### A step-by-step search among crystals of three elements for a target shear modulus

We have 9 crystals of three elements. We want one with a shear modulus of 31.47 GPa, give or take 3.00 GPa. Each candidate is calculated separately with GFN1-xTB in tblite.

Before we start, let us look at what is known. Earlier calculations provide the mean nearest-neighbour distance of each candidate. The table lists them.

\begin{tabular}{lrr}
\hline
candidate & structure & mean nearest-neighbour distance (Å) \\
\hline
Al6AsP5 & P-4m2 & 2.400 \\
Al7AsP6 & R3m & 2.399 \\
Al3As2P & Cm & 2.386 \\
Ga5As4P & I-4m2 & 2.482 \\
Si3SnC4 & P3m1 & 1.934 \\
HfTi5N6 & P2/m & 2.056 \\
Si3SnC4 & Amm2 & 1.930 \\
HfV3C4 & Pm-3m & 2.125 \\
WSeS & R3m & 2.455 \\
\hline
\end{tabular}

Earlier work on crystals of three elements gives us a hint. If the mean nearest-neighbour distance is larger, the shear modulus is mostly lower. We follow this hint when choosing.

Our first choice is Si3SnC4 (Amm2). For it we obtain 118.52 GPa.

The result is above what we want. We turn to Al6AsP5, which has a larger mean nearest-neighbour distance of 2.400 Å. Its calculation gives 36.15 GPa.

The target is lower than this. We move to a crystal with a larger mean nearest-neighbour distance. That is WSeS, at 2.455 Å. The result is 45.15 GPa.

The result for WSeS is a surprise. It lies further from the target, although the mean nearest-neighbour distance suggested otherwise. The mean nearest-neighbour distance is not the only factor. The search continues. Since the value exceeds the target, the next candidate was chosen with a larger mean nearest-neighbour distance. This is Ga5As4P, at 2.482 Å, and the result was 29.97 GPa.

That is a match. The crystal meets the target of 31.47 GPa, and the search ends after four runs.